Bulk modulus of Au8Sn (I4/mmm) as a function of share of Au replaced by Ag

Task: find the share of Au replaced by Ag at which Au8Sn (I4/mmm) has a bulk modulus of 98.2 GPa, within 1.0 GPa. The runs use SevenNet-l3i5 in SevenNet 0.13.0. The choice of setting is limited to 25, 50, 87.5 and 100 %.

The calculation at 87.5 % comes first. It gives 86.3 GPa. This is below the target. With only one run, the direction is unclear. So we also run at 50 %. The result is 98.5 GPa. This is within the tolerance of the target value. We stop here after two runs. Between the runs, the value would be exactly 98.2 GPa at about 50.9 %.